Among crystals that contain nitrogen, one crystal with the wanted minimum direct gap

Calculations with HSE06@PBE in GPAW 26.7.0 are made for one candidate after another, to find which of 10 crystals that contain nitrogen has a minimum direct gap of 2.275 eV within 0.100 eV. Structural relaxation had been carried out earlier with r2SCAN, not with the method of these calculations. For all candidates the mean atomic mass is known in advance, as listed here.

| candidate | structure | mean atomic mass (u) |
|---|---|---|
| YGaIn2N4 | Cm | 56 |
| Si3Ge2SnN8 | C2 | 33 |
| Zr3Si6Ge3N16 | P1 | 32 |
| BeSiN2 | P3m1 | 16 |
| GaIn4B3N8 | P3m1 | 42 |
| SiGe5N8 | F-43m | 36 |
| LaHfNO2 | Pmma | 73 |
| Zn3SiGe2N6 | C2/m | 38 |
| YAlBN3 | P3m1 | 28 |
| AlGa2N3 | Imm2 | 35 |

The choice is guided by earlier results for crystals that contain nitrogen: in these, a higher mean atomic mass mostly accompanies a smaller minimum direct gap.

The calculation for AlGa2N3, the first candidate, gives a minimum direct gap of 3.795 eV. As the value is above the target, YGaIn2N4 is tried next, having a higher mean atomic mass (56 u). It yields 1.493 eV. As the value is below the target, GaIn4B3N8 is tried next, having a lower mean atomic mass (42 u). It yields 1.128 eV. The result for GaIn4B3N8 moved away from the target, contrary to the rule of thumb. The mean atomic mass therefore does not decide the matter alone. The search continues. As the value is below the target, SiGe5N8 is tried next, having a lower mean atomic mass (36 u). It yields 3.188 eV. By a linear estimate from the last two results, the target corresponds to a mean atomic mass of about 39 u. The nearest remaining candidate is Zn3SiGe2N6, at 38 u. It gives 2.290 eV. This lies within the tolerance of the target, and the crystal is the one looked for. The search ends after five runs.